To settle which pressure yields a lattice parameter a of 5.706 Å for CsSrBr3 (P1), within 0.020 Å, a series of PBE calculations was run in GPAW 26.7.0. Because runs can only be performed at 0, 1, 2 and 4 GPa, the question comes down to choosing among these settings.

At 2 GPa, the opening run comes out at 5.838 Å.

It is known that pressure usually shortens the lattice parameters. Since the value found so far is too high, the search shifts accordingly to 4 GPa, where the result is 5.708 Å. This result is close enough to the target of 5.706 Å, and the search stops.